The aim is to find the strain along a shortest lattice vector under uniaxial stress that brings the electron affinity of As2Se3 (single layer) to 3.960 eV, within a tolerance of 0.030 eV. The calculations are carried out with HSE06+D3(BJ) in VASP 6.6.1. The crystal structures were relaxed beforehand with LDA. Calculations could be carried out only at the following settings: -2.4, -1.2, 0, +1.2 and +2.4 %.

At +2.4 %, the result was 4.409 eV. Because the first run was made at the extreme setting and its result was too high, the search can proceed in one direction only. The run at 0 % followed and gave 4.118 eV. A straight line through the last two runs reaches the target at about −1.3 %. The nearest available setting, −1.2 %, gave 3.962 eV. This result falls within the accepted tolerance around the target of 3.960 eV. No further setting was tested.

The table below records each of these runs in the sequence in which it was performed.

```
strain (%)  electron affinity (eV)
2.4                          4.409
0                            4.118
−1.2                         3.962
```